# Finding the share of In replaced by Ga that gives In2AsP (Pmn2_1) a chosen mean nearest-neighbour distance

The mean nearest-neighbour distance of In2AsP (Pmn2_1) is to be brought to 2.38 Å, within 0.01 Å, by choosing the share of In replaced by Ga. r2SCAN calculations in the unnamed plane-wave code are used. Calculations are available only at 0, 25, 50, 75 and 100 %.

A first calculation at 50 % yields 2.44 Å.

The value is too high. With only one run, the direction is unclear. A run at 25 % gives 2.50 Å.

A straight line through the last two runs reaches the target at about 75 %. The nearest available setting is 75 %. It gives 2.40 Å.

The target is still further on. The next run is made at 100 %. It gives 2.38 Å.

This is within the tolerance, and the search ended.